The aim is to find the uniaxial strain along x at which HfS2 (CdI2 type) has a pressure of −1.75 GPa, within 0.10 GPa. The pressure is calculated with PBEsol in the unnamed plane-wave code. The settings at which a run can be performed are -3, -2, -1.5, -1, -0.5, +1, +1.5, +2, +2.5 and +3 %, and no intermediate values are available.

Starting point: +2.5 %, with a result of −1.51 GPa.

So far the result is too high. It is known that stretching a crystal lowers the pressure in it. The next setting is therefore +3 %, and it yields −1.79 GPa.

The value is within the tolerance. The search ends.